# Candidates from films that contain palladium with a target maximum atomic spin moment

Candidates: 15 films that contain palladium. Target: a maximum atomic spin moment of 1.03 μB, within 0.10 μB. Method PBE, code SIESTA, one candidate per run.

Previously calculated density of states near the Fermi level for each candidate:

| candidate | crystal structure | film | DOS within 0.2 eV of the Fermi level (states/eV per atom) |
|---|---|---|---|
| Co3PdPt2(110) | – | 11 Å, Pd at the surface | 1.351 |
| Ni3Pd(100) | Pmmn | 4.2 Å | 1.908 |
| Co2PdPt(110) | Pmmm | 4.4 Å | 1.329 |
| Ni4Pd(10-11) | R-3m | 8.9 Å | 1.658 |
| Fe2CoPd(110) | P4/mmm | 3.9 Å | 0.844 |
| Fe3Pd(111) | Cu3Au type | 6.5 Å | 1.287 |
| NiPdPt2(110) | Pmmm | 6.7 Å | 1.768 |
| Ni2Pd(111) | – | 12 Å, Pd at the surface | 1.484 |
| FePd3(110) | Pmmm | 8.9 Å | 0.772 |
| CoPd(10-10) | R-3m | 6.2 Å | 1.250 |
| Co2PdRuSi4(100) | – | 9 Å, Pd at the surface | 0.689 |
| FeCo2Pd(110) | P4mm | 5.6 Å | 0.995 |
| FePd(11-20) | R-3m | 8.2 Å | 0.866 |
| Co2Pd(10-10) | CdI2 type | 4.6 Å | 1.014 |
| Ni2PdPt(110) | Pmmm | 8.7 Å | 1.642 |

In earlier results for films that contain palladium, the maximum atomic spin moment is mostly smaller when the density of states near the Fermi level is higher. This is used to choose the next candidate. For FeCo2Pd(110), the first candidate, the maximum atomic spin moment comes out as 3.08 μB. The result exceeds the target. Next is a crystal with a higher density of states near the Fermi level, NiPdPt2(110) (1.768 states/eV per atom), which gives 0.99 μB. This is the crystal that was looked for, after two runs.